We look among 15 crystals of two elements for one with a maximum zone-centre phonon frequency without LO shift of 259 cm⁻¹, to within 10 cm⁻¹. Each candidate is calculated separately with PET-OMat-S in UPET 0.3.1. Each candidate's mean atomic mass is known beforehand and appears in the table below.

```
candidate   structure  mean atomic mass (u)
Ge3Pb           P-6m2                   106
Rh5Ru            C2/m                   103
TmSb        rock salt                   145
SrBi2            Cmcm                   169
TaCu             C2/m                   122
Si5Pb             P-1                    58
TiCo3      Cu3Au type                    56
Al9Pt2         P2_1/c                    58
TaW4             C2/m                   183
GePb2           I-4m2                   162
AgMo           P4/nmm                   102
Cu5W           P6_322                    84
RhRu11           Amm2                   101
YBi         rock salt                   149
FeCo        CsCl type                    57
```

Earlier results for crystals of two elements show that those with a higher mean atomic mass mostly have a lower maximum zone-centre phonon frequency without LO shift. We use this to guide the choice of the next candidate.

Starting with TiCo3, we obtain 289 cm⁻¹. To bring the value down toward the target, we try a higher mean atomic mass. Al9Pt2, at 58 u, gives 416 cm⁻¹. Al9Pt2 did not follow the rule of thumb and moved the result away from the target. We continue, keeping in mind that mean atomic mass is not the whole story. To bring the value down toward the target, we try a higher mean atomic mass. TaCu, at 122 u, gives 266 cm⁻¹. That meets the requirement, and this crystal is the one the search was after. The search took three runs.